A band gap of 0.8 eV, within 0.1 eV, is sought among 8 crystals that contain aluminium. For this purpose, the candidates are calculated individually with VASP 6.6.1 at the PBE+D3 level. All calculations were performed on structures previously relaxed with PBE.

The table below summarizes the mean atomic mass of each candidate, which does not need to be calculated.

| candidate | structure | mean atomic mass (u) |
|---|---|---|
| AlGa2InO6 | Cm | 38 |
| AlGa2InSe6 | Cm | 76 |
| AlGa3In4O12 | R3 | 44 |
| AlGa3In2N6 | Pm | 46 |
| AlGa2InS6 | Cm | 47 |
| Al2AsP | R3m | 40 |
| Al3InSb2P2 | Cm | 63 |
| Al2BiAs | P3m1 | 84 |

For crystals that contain aluminium, a higher mean atomic mass has been found in earlier results to go mostly with a smaller band gap, and the selection was guided accordingly.

The calculation for AlGa3In4O12, chosen as the first candidate, gives 1.7 eV. A crystal with a higher mean atomic mass is required because the result lies above the target. AlGa2InSe6, with a mean atomic mass of 76 u, is calculated next and gives 0.5 eV. From a linear estimate, a mean atomic mass of about 68 u is expected to give the target. The calculation is therefore performed for Al3InSb2P2 (63 u), the closest remaining candidate, giving 0.8 eV. This is within the tolerance of the target, 0.8 eV, and this crystal is therefore identified as the one sought. The search ended after three runs.